Target uniaxial stress for TaAg3 (Cu3Au type) and the strain along [111] under uniaxial stress that yields it

For TaAg3 (Cu3Au type), the strain along [111] under uniaxial stress is changed until the uniaxial stress comes to 1.9 GPa, within 0.3 GPa. Method: PBE. Program: GPAW. Runs are available only at -3, -1.5, +1.5 and +3 %.

The first run is at +3 %. It gives 3.4 GPa. The value so far is too high. Since more stretching needs more tensile stress, the next setting is −1.5 %. It gives −1.6 GPa. The last two runs, joined by a straight line, point to about +1.6 %. The closest available setting is +1.5 %, which gives 1.7 GPa. This is within the tolerance. The search ends.